Question: which of 12 crystals of space group P3m1 that contain arsenic has a lattice parameter a of 4.468 Å, within 0.020 Å? Method: SCAN in VASP, one candidate per run. Each candidate is listed below with its mean atomic mass, which is already known.

```
candidate   mean atomic mass (u)
AlGa2SbAs2                 73.01
MgSnAs2                    73.21
AlSbAsN                    59.42
In2SbAs                   106.58
Ga2BSbAs2                  70.31
MgPbAs2                    95.34
Ga2AsN                     57.09
MgSiAs2                    50.56
MgGeAs2                    61.69
AlInAs2                    72.91
Ga2In2As3P                 78.10
In2AsP                     83.88
```

Earlier results for crystals of space group P3m1 that contain arsenic show that a higher mean atomic mass mostly goes with a larger lattice parameter a. This guides the choice of candidates. Starting with Ga2AsN gives 3.575 Å. Too low. In2SbAs is chosen next for its higher mean atomic mass of 106.58 u. The result is 4.456 Å. That is close enough to 4.468 Å. This crystal is the one looked for.